Using r2SCAN in VASP 6.6.1, we compute the defect formation energy of 13 aluminium vacancies one by one until a candidate reaches 3.2 eV within 0.4 eV.

The table below gives the maximum shift of a host atom of every candidate from earlier calculations.

```
candidate	crystal structure	defect	max. shift of a host atom (Å)
TiAl6W	C2/m	Al vacancy (next to 8 Al, 2 Ti and 2 W), cell of 23 atoms	0.101
LuAl3O6	R3	Al vacancy (site 1 of 3), cell of 39 atoms	0.466
AlGaO3	R32	Al vacancy, cell of 39 atoms	0.251
Al7Cu	C2/m	Al vacancy (site 3 of 4), cell of 23 atoms	0.214
Al2Ru	I4/mmm	Al vacancy, cell of 26 atoms	0.160
AlCl3	–	Al vacancy, sheet, cell of 31 atoms	0.732
Al3Ga2InN6	Cm	Al vacancy (site 1 of 3), cell of 35 atoms	0.309
AlInSbP	Pmm2	Al vacancy, cell of 31 atoms	0.474
Al4Ni3Pt	P4/mmm	Al vacancy (13-fold site), cell of 31 atoms	0.086
Al6P5N	P31m	Al vacancy (site 1 of 3), cell of 35 atoms	0.367
ScAl3Ga4N8	Pm	Al vacancy (site 3 of 3), cell of 31 atoms	0.302
TaNbAl12Mo2	Pmmm	Al vacancy (site 1 of 6), cell of 31 atoms	0.062
Zr2AlC	P6_3/mmc	Al vacancy, cell of 31 atoms	0.188
```

The choice follows a trend from earlier results: among aluminium vacancies, a larger maximum shift of a host atom mostly comes with a higher defect formation energy.

Our first calculation, for the Al vacancy in Al3Ga2InN6, gives 9.4 eV. To bring the value down, we move to the Al vacancy in TaNbAl12Mo2, which has a smaller maximum shift of a host atom (0.062 Å). Its result is 0.2 eV. A straight line through the last two results puts the target at a maximum shift of a host atom of about 0.143 Å. Of the remaining candidates, the Al vacancy in Al2Ru comes closest (0.160 Å) and gives 2.9 eV. The crystal thus meets the target of 3.2 eV, and no further candidate is needed.